We used VASP with PBEsol to work out which thickness of a film with (100) faces gave GaCu2BS4 (I-4) a mean nearest-neighbour distance of 2.0143 Å, allowing 0.0010 Å either way. Only the settings 5.1, 7.6, 10.2 and 12.7 Å are admissible for the calculations.

Our first try was at 12.7 Å, which came out at 2.0297 Å. That first run, at the outermost setting, gave a value that was too high. Nothing lay past it, so we went the other way to 10.2 Å, and the result was 2.0227 Å. That step went the right way but not far enough, so we went further, to 7.6 Å. It gave 2.0138 Å. That landed within the tolerance, which ended the search.